A screen of crystals of the CdI2 type for a chosen density

Among 10 crystals of the CdI2 type, we look for a density of 10.00 g/cm³, give or take 0.30 g/cm³. The candidates are calculated one after another using PET-MAD-S 1.6 in UPET 0.3.1. Below, each candidate is listed with its mean atomic mass, which we already know.

| candidate | mean atomic mass (u) |
|---|---|
| Ag2H | 72.25 |
| Al2Cu | 39.17 |
| PtBi2 | 204.35 |
| V2N | 38.63 |
| W2N | 127.23 |
| Al2Ga | 41.23 |
| Li2F | 10.96 |
| Ti2O | 37.24 |
| BaSi2 | 64.50 |
| Al2Ge | 42.20 |

For crystals of the CdI2 type, earlier results suggest a simple guide: a higher mean atomic mass usually comes with a higher density.

The search begins with Al2Ga, which gives 4.21 g/cm³. With the result below the target, the next choice is W2N, which has a higher mean atomic mass of 127.23 u. Its result is 17.36 g/cm³. A straight line through the last two results puts the target at a mean atomic mass of about 79.10 u. Of the crystals left, Ag2H comes nearest, at 72.25 u, and gives 9.55 g/cm³. This search ends without a hit. The guiding rule, together with the three runs made, suggests a mean atomic mass somewhere from 72.25 u to 127.23 u, yet every candidate left to try sits outside that range. The nearest value came from Ag2H, at 9.55 g/cm³.